**Finding the share of Ge replaced by Ti at which Ge2N2O (Cmc2_1) reached a chosen refractive index**

The task was to find the share of Ge replaced by Ti that brought the refractive index of Ge2N2O (Cmc2_1) to 2.443, within 0.020. Each run was a PBEsol calculation done in the unnamed plane-wave code. We could only run calculations at 0, 25, 50, 75 and 100 %, so we limited the search to these settings.

At 0 %, the first calculation gave 2.039. We had started at one end of the range, and the result there was already too low. Because no setting lay further out on that side, the search could only continue in the other direction. The next run used 25 % and returned 2.132. The direction was right and the step too small. A run further on, at 50 %, gave 2.220. We had moved the right way but not far enough. The next run, further on at 100 %, gave 2.451. The value lay within the tolerance, and the search was complete after four runs.